The question is at which biaxial strain in the (001) plane the density of SrSnO3 (I4/mcm) reaches 6.232 g/cm³, within 0.030 g/cm³. Calculations with PBEsol in VASP answer it. Calculations can be performed at -3, -1.5, 0, +1.5 and +3 % and at no other setting.

A first run at 0 % gives 6.367 g/cm³. The current value is too high. It is known that stretching a crystal usually lowers its density. The next setting is chosen on that basis. The run uses +3 %. It gives 6.110 g/cm³. A linear estimate from the last two runs gives about +1.6 %. The closest setting available is +1.5 %. The run there gives 6.239 g/cm³. This matches the target of 6.232 g/cm³ closely enough. The search ends.